The aim is to find the thickness of a film with (100) faces at which SiO2 (rutile) has an electron affinity of 3.583 eV, to within 0.010 eV. Each trial setting is calculated with HSEsol using VASP 6.6.1. The crystal structures used here had been relaxed beforehand with PBEsol. Runs are available at 4.2, 6.3, 8.4 and 10.5 Å and at no other settings.

At 8.4 Å, the starting point, the calculation yields 3.483 eV.

The result is too low, but a single run says nothing about which way to go. A second run at 6.3 Å gives 3.590 eV.

With this result inside the tolerance, we stop after two runs.